We want to find the strain along [0001] under uniaxial stress at which InCuO2 (P6_3/mmc) has a band gap of 1.532 eV, give or take 0.009 eV. To find it, we run HSE06 calculations in VASP 6.6.1. The atomic positions and cell shapes were relaxed in advance, using PBEsol. The available settings are limited to 0, +1, +2 and +3 %.

At 0 %, the first calculation yields 1.702 eV. The value from the first run, made at one end of the range of settings, is too high. The remaining candidates all lie on one side of it. Taking +2 % next, we get 1.585 eV. The last two runs, joined by a straight line, put the target at roughly +2.9 %. At +3 %, the closest setting to that, the result is 1.529 eV. The result falls within the tolerance, so the search is finished after three runs.

To close this part, the table below shows each of the runs in turn, in the order they were made.

```
strain (%)  band gap (eV)
0                   1.702
2                   1.585
3                   1.529
```